# Selecting a crystal from crystals that contain aluminium by its band gap

To find which of 14 crystals that contain aluminium reaches a band gap of 0.49 eV within 0.10 eV, the candidates are calculated in turn with WC in SIESTA.

Each candidate's mean atomic mass is already known. The table below lists these values.

| candidate | structure | mean atomic mass (u) |
|---|---|---|
| AlAgTe2 | P3m1 | 97.51 |
| AlGa7As5N3 | Cm | 58.23 |
| Ga3AlN4 | P-43m | 36.52 |
| Al4C3 | R-3m | 20.57 |
| Sc3AlN4 | P-43m | 27.23 |
| Al2SbAs | R3m | 62.66 |
| Al2Ga3InSb6 | P3m1 | 92.38 |
| Al2CoNi | P2_1 | 42.90 |
| TaNbAl2O8 | Cm | 37.98 |
| AlGaIn2O6 | Cm | 42.23 |
| AlInAs2 | I-42d | 72.91 |
| Al2Ga3Sb3As2 | Cm | 77.83 |
| LaScAl2O6 | Imm2 | 33.38 |
| Al3GaS6 | R3 | 34.30 |

Previous results for crystals that contain aluminium point to a common trend, in which candidates with a higher mean atomic mass mostly have a smaller band gap. This trend is used to pick the next candidate.

The first calculation is for Al3GaS6. Its band gap comes out as 1.80 eV.

To bring the value down, the next candidate should have a higher mean atomic mass. The choice is Al2SbAs, at 62.66 u, which gives 0.50 eV.

That meets the target of 0.49 eV within the tolerance, and the search stops after two runs.